Which of 12 crystals of space group I-42m has an effective hole mass of 0.61 mₑ, within 0.08 mₑ? The effective hole mass is calculated for one candidate at a time with r2SCAN in VASP.

Earlier calculations give the following band gaps for the candidates.

| candidate | band gap (eV) |
|---|---|
| Zn2AgBO4 | 0.912 |
| GaAg2BiS4 | 0.834 |
| Hf2InAgO6 | 1.459 |
| Zr2InAgO6 | 1.561 |
| GaCd2AgS4 | 1.427 |
| TiCdCu2Te4 | 0.513 |
| Ga2CdSiAs4 | 0.779 |
| LaLuIn2O6 | 2.852 |
| RbScTi2O6 | 2.319 |
| Ti2InAgO6 | 1.476 |
| In4GeP2Te | 0.299 |
| B4SbP3 | 1.167 |

Candidates are selected according to a trend among crystals of space group I-42m: earlier results show that a larger band gap mostly goes with a larger effective hole mass.

The first candidate, Hf2InAgO6, gives an effective hole mass of 2.21 mₑ. The value is too high. In4GeP2Te is calculated next, because its band gap of 0.299 eV is smaller. The result is 0.07 mₑ. From the last two results, a linear estimate gives a band gap of about 0.592 eV. The closest candidate left is TiCdCu2Te4 (0.513 eV), which gives 0.48 mₑ. A straight line through the last two results puts the target at a band gap of about 0.581 eV. Of those left, Ga2CdSiAs4 comes nearest (0.779 eV) and gives 0.13 mₑ. The result for Ga2CdSiAs4 moved away from the target, against the rule of thumb, so band gap is not the only factor. Since the value is too low, B4SbP3 follows, with its larger band gap of 1.167 eV. The result is 0.26 mₑ. To raise the result, GaCd2AgS4, with a larger band gap of 1.427 eV, is calculated next: 0.55 mₑ. This meets the target of 0.61 mₑ within the tolerance, so the crystal is the one looked for.